**A step-by-step screen of crystals that contain lead for a wanted mean nearest-neighbour distance**

This search asks which of 15 crystals that contain lead reaches a mean nearest-neighbour distance of 2.033 Å, with a tolerance of 0.040 Å. The calculations use PET-OMat-S in UPET and treat the candidates one by one. We already know the mean atomic mass for all candidates, and it is listed below.

| candidate | mean atomic mass (u) |
|---|---|
| SrTi2PbO6 (P4mm) | 48.65 |
| Si3Ge4Pb (P3m1) | 72.75 |
| CdPbS2 (R3m) | 95.93 |
| SnPbSbN (P3m1) | 115.42 |
| SiGe3SnPbN8 (Pm) | 48.85 |
| Ge2Sn3Pb (Imm2) | 118.10 |
| TaRuPb2O6 (Fm-3m) | 79.24 |
| ZrFe2PbO6 (R3) | 50.61 |
| CsPbCl3 (Amm2) | 89.29 |
| Si5Ge2PbC4 (Pmm2) | 45.08 |
| GePb2C (P-4m2) | 124.76 |
| Pb8Te3SeS4 (Pm) | 140.48 |
| Pb4TeSe2S (P4/mmm) | 143.30 |
| CrPbO3 (cubic perovskite) | 61.44 |
| Pb2BiSbS6 (C2/m) | 93.75 |

Earlier work on crystals that contain lead shows a trend that helps here, since a higher mean atomic mass tends to come with a larger mean nearest-neighbour distance. Following this trend, we can pick the next candidate more sensibly.

Our first choice is Pb4TeSe2S. Its mean nearest-neighbour distance turns out to be 3.047 Å.

Since the result is too high, the next candidate should have a lower mean atomic mass. ZrFe2PbO6, at 50.61 u, gives 2.056 Å.

So this is the crystal we were looking for, with a result close enough to 2.033 Å. The search took two runs.